This study seeks the biaxial strain in the (0001) plane that brings the mean nearest-neighbour distance of AlSb (wurtzite) to 2.7130 Å, within 0.0008 Å, by means of optB88-vdW calculations with CP2K 2026.2. Calculations could be carried out only at 0, +0.75, +1.5 and +2.25 %.

A first calculation is made at 0 %, giving 2.6944 Å. The current value is too low. As stretching a crystal usually moves its atoms apart, the appropriate next setting is +1.5 %, for which the calculation returned 2.7112 Å. Moving further in the same direction, a run at +2.25 % is performed, giving 2.7131 Å. This value lies within the tolerance, and the search therefore ends after three runs.